The aim is to find the biaxial strain in the (001) plane at which the maximum atomic spin moment of Cr2FeSe2S2 (C2/m) equals 3.00 μB to within 0.01 μB. Calculations were performed with vdW-DF-C09 in SIESTA. Prior to these calculations, the crystal structures were relaxed with PBE. Calculations are available only at -1.6, -0.8, 0, +0.8 and +1.6 %.

A first run was made at −1.6 %. It gives 2.90 μB.

An end setting was used first and its value is too low. Only one side is left to search, and −0.8 % comes next, with 2.95 μB.

Drawing a straight line through the last two points places the target at about 0.00 %. The run at 0 %, the nearest available setting, gives 2.99 μB.

The deviation from the target of 3.00 μB is within the tolerance, and the search ends after three runs.